**Finding the biaxial strain in the (001) plane that gives Rb2Se (antifluorite) the wanted volume per atom**

This section looks for the biaxial strain in the (001) plane that brings the volume per atom of Rb2Se (antifluorite) to 40.6 Å³ within 0.1 Å³. Each run is a PBEsol calculation in GPAW 26.7.0. Calculations are limited to this set: -2.25, -1.5, -0.75 and 0 %.

Our starting point is 0 %, with a result of 41.7 Å³.

It helps to remember that stretching a crystal usually gives it more volume. Our value is too high, so -0.75 % is the next setting on the right side, and it gives 41.3 Å³.

The linear estimate from the last two runs is about -2.06 %. At -2.25 %, the nearest available setting, we get 40.6 Å³.

That falls within the tolerance, so the search is finished.